Finding the strain along [1-100] under uniaxial stress that gives InSe (R3m) a target minimum direct gap

The minimum direct gap of InSe (R3m) should come to 1.659 eV, within 0.009 eV. I search over the strain along [1-100] under uniaxial stress, with G0W0@HSE06 in VASP. Before computing the values, I relaxed the structures with HSE06+D3. Only -3, -2, -1 and 0 % can be computed, so I stay with those.

First run, at 0 %: 1.599 eV.

Since the first run sat at an extreme setting and gave too low a value, only one direction is left to search. The next run used −1 %. It gave 1.655 eV. That is within the tolerance, so I stop here.